At which biaxial strain in its plane does the ionisation energy of GeS (single layer) reach 4.93 eV, within 0.03 eV? We answer this with PBEsol calculations in Quantum ESPRESSO 7.5. All structures had first been relaxed using PBE. Calculations can be done at -3, -1.5, 0, +1.5 and +3 % only.

A first calculation at 0 % yields 5.10 eV. This is too high. One run does not show which way to go, so a second run is made at +3 %. It gives 5.23 eV.

A linear estimate from the last two runs puts the target near -3.9 %. We run at -3 %, the closest setting, and get 4.72 eV. Next is -1.5 %, which lies between -3 % and 0 %, where the target is bracketed. It gives 4.92 eV. This value is within the tolerance of the target. The search took four runs in total.

All runs described above are listed here in order.

```
strain (%)  ionisation energy (eV)
0                             5.10
3                             5.23
-3                            4.72
-1.5                          4.92
```